## Adjusting shear strain between [0001] and [1-100] to reach a target mean nearest-neighbour distance in Rb2SI3Br3 (R3m)

Target for this search: a mean nearest-neighbour distance of 2.858 Å for Rb2SI3Br3 (R3m), within 0.001 Å, set by choosing the shear strain between [0001] and [1-100]. The runs are done with PET-OMat-S+D3(BJ) in UPET. At present, the calculations can be carried out at 0, +1.5, +3 and +4.5 % only.

A first run at 0 % comes out at 2.887 Å. Starting from an end setting gave a result that is too high. The search therefore proceeds in the one direction left open, to +1.5 %, where the result is 2.879 Å. Following a linear estimate from the last two results, the target lies near +5.4 %, so the next run is at +4.5 %. It gives 2.858 Å. That is close enough to 2.858 Å, and the search stops after three runs.